**Which biaxial strain in the (001) plane gives NbNi3 (I4/mmm) the wanted volume per atom?**

The question here is at which biaxial strain in the (001) plane the volume per atom of NbNi3 (I4/mmm) reaches 12.218 Å³, within 0.020 Å³. Calculations with r2SCAN in VASP answer it. One thing to be aware of is that the setting cannot be varied freely. Runs are possible at -1.5, -0.75, 0, +0.75 and +1.5 % and at no other values.

A first run at 0 % gives 12.051 Å³. The current result is too low, and stretching a crystal usually gives it more volume. Putting those two together, the next setting to try was +1.5 %. It gave 12.215 Å³. This result is within the tolerance, which ends the search.